The task: find the strain along [001] under uniaxial stress at which HfCo2 (cubic Laves) has a mean nearest-neighbour distance of 2.5438 Å, to within 0.0010 Å. We compute with PET-OMat-S in UPET. Only 0, +1, +2 and +3 % are available as settings for the runs.

The search begins at 0 %, which gives 2.5654 Å. We start at the end of the available settings, and the value comes out too high. The remaining settings all lie on one side, so we take +1 % next and find 2.5581 Å. A linear estimate puts the target at about +3.0 %. The closest available setting is +3 %, which yields 2.5444 Å. With this run the target 2.5438 Å is met within the tolerance. The search is complete after three runs.